Adjusting the biaxial strain in the (100) plane to reach a set mean nearest-neighbour distance in In2NiAu (P2/m)

To establish the biaxial strain in the (100) plane that gives In2NiAu (P2/m) a mean nearest-neighbour distance of 2.7261 Å (tolerance 0.0020 Å), a series of PBE calculations was performed with CP2K. Runs are available at -1.5, -0.75, 0, +0.75 and +1.5 % and at no other settings.

At 0 %, the initial run gave a value of 2.7096 Å. The current result was too low, and given that stretching a crystal usually moves its atoms apart, the appropriate next setting was +1.5 %. This run returned 2.7270 Å. With this value inside the tolerance, the search was concluded. Interpolating between the runs, exactly 2.7261 Å would be reached at about +1.422 %.